Our task is to find the biaxial strain in the (110) plane at which CdTe (zinc blende) has a volume per atom of 33.975 Å³, within 0.030 Å³. We shall do this by running PBEsol calculations in Quantum ESPRESSO. You cannot pick any setting you like, though. A run can be carried out at -1.5, -1, -0.5 and 0 % only.

A first run at -0.5 % returns 34.177 Å³.

With the value currently too high, we can use the fact that stretching a crystal usually gives it more volume. This points us to -1 %, which gives 33.996 Å³.

The result is close enough to the target value of 33.975 Å³, so no further runs are needed.